We have 12 crystals of two elements and want one whose band gap is 6.2 eV, give or take 0.2 eV. The band gap is calculated with VASP at the mBJ level, one crystal at a time. Before these calculations, the crystal structures were relaxed with a different method, PBEsol. Before we start, here is the mean atomic mass of each candidate, which is known in advance.

| candidate | structure | mean atomic mass (u) |
|---|---|---|
| Au2S3 | Fdd2 | 98.0 |
| AlSb | zinc blende | 74.4 |
| Al2Ru | I4/mmm | 51.7 |
| Si5Ge2 | Cm | 40.8 |
| SiO2 | I-42d | 20.0 |
| Ga2O3 | P-3m1 | 37.5 |
| Sb3N5 | Cmcm | 54.4 |
| Nb2O5 | C2/c | 38.0 |
| TiO2 | rutile | 26.6 |
| Na3Sb | P6_3/mmc | 47.7 |
| GeO2 | P6_322 | 34.9 |
| SnO2 | Pbcn | 50.2 |

Earlier results for crystals of two elements show that those with a higher mean atomic mass mostly have a smaller band gap. We use this to guide our choice. We begin with Sb3N5, which gives a band gap of 1.0 eV. That is too low, so we pick a crystal with a lower mean atomic mass: SiO2, whose mean atomic mass is 20.0 u. It gives 9.1 eV. If we draw a straight line through the last two results, the target falls at a mean atomic mass of roughly 32.3 u. The closest remaining candidate is GeO2 (34.9 u), which gives 6.1 eV. This is close enough, so this crystal is our answer after three runs.